This search looks for the share of Te replaced by S that brings the band gap of GeTe (single layer) to 0.93 eV. A deviation of up to 0.04 eV is accepted. All runs use PBE in GPAW 26.7.0. The set of possible settings was limited to 0, 16.7, 50, 83.3 and 100 %.

A first calculation at 83.3 % returns 1.19 eV.

The target is lower than this. A second point at 50 % is taken to find the direction. It returns 1.11 eV.

The direction was right, but the step was too small. A run at 16.7 % goes further and yields 0.96 eV.

The result falls within the tolerance. In total, the search took three runs.